### Tuning the density of La2YAl3O9 (Cmmm) by pressure

At which pressure does the density of La2YAl3O9 (Cmmm) reach 6.433 g/cm³, within 0.020 g/cm³? We answer this with PBEsol calculations in VASP 6.6.1. The settings available for the runs are 0, 3, 6 and 12 GPa, and no others.

The first run, at 0 GPa, gives 6.259 g/cm³.
So far the result is too low. We know that pressure raises the density, so the next run uses 6 GPa. It gives 6.429 g/cm³.
That is within the tolerance, and the search ends after two runs.